We wish to know the thickness of a film with (11-20) faces at which the minimum direct gap of MgCdTe2 (P3m1) comes to 2.911 eV, give or take 0.030 eV. Calculations with HSE06@PBE, carried out in GPAW, will settle the question. The crystal structures had been relaxed beforehand with PBEsol. We are restricted to the settings 4.6, 6.9, 9.1 and 11.4 Å, since runs are possible at these and at no others.

The first run, at 9.1 Å, gives 2.817 eV. We are below the target, but with only one point we cannot say which way to move. A run at 6.9 Å gives 2.925 eV. With 2.925 eV at 6.9 Å, the target of 2.911 eV is met. In total two runs were needed.